## Finding a crystal with a chosen maximum zone-centre phonon frequency without LO shift among crystals of three elements

We look for a maximum zone-centre phonon frequency without LO shift of 578.4 cm⁻¹, within 20.0 cm⁻¹, among 14 crystals of three elements. The candidates are calculated one after the other with PBEsol, run in Quantum ESPRESSO 7.5.

Earlier calculations provide a useful starting point. The table lists the mean nearest-neighbour distance of every candidate.

```
candidate     structure  mean nearest-neighbour distance (Å)
CdSnF6              R-3                                2.013
Al2CS             P-4m2                                2.067
LiPd2Ge         Heusler                                2.592
CdGeN2             P3m1                                1.924
LaSO               Cmce                                2.284
Ca6GeO8           Fm-3m                                2.169
K2PtBr6          P4/mnc                                2.675
LiAgS      half-Heusler                                2.553
MgZnCd2         Heusler                                2.905
MgSnN2             R-3m                                2.226
AlGaCo2         Heusler                                2.449
Li2GaRh           F-43m                                2.559
HfAl2Ru           F-43m                                2.723
HfMoC              P3m1                                2.167
```

For crystals of three elements, earlier results suggest a pattern. Where the mean nearest-neighbour distance is larger, the maximum zone-centre phonon frequency without LO shift is mostly lower. We let this guide the search.

We start the search with CdGeN2 and obtain 822.1 cm⁻¹.

Too high. To bring the value down, we move to a larger mean nearest-neighbour distance. The next candidate is LaSO with 2.284 Å, and it gives 506.0 cm⁻¹.

From the last two points, a straight line gives a mean nearest-neighbour distance of about 2.202 Å for the target. We pick MgSnN2, whose mean nearest-neighbour distance of 2.226 Å is nearest, and obtain 585.0 cm⁻¹.

The result lies within the tolerance, so we have found the crystal we wanted after three runs.